We look for the thickness of a hydrogen-capped film with (110) faces at which SiC (zinc blende) has a minimum direct gap of 1.571 eV (to within 0.040 eV), using PBE in VASP. Runs can be performed at 6.2, 10.8, 15.5 and 20.1 Å, but not at any intermediate setting.

Starting at 15.5 Å, we obtain 1.703 eV.

The value is above the target. A second run at 10.8 Å is needed to find the direction, and gives 1.907 eV.

The last step went the wrong way, so we try 20.1 Å, on the other side, which gives 1.599 eV.

That result meets the target of 1.571 eV within the tolerance, and we stop after three runs.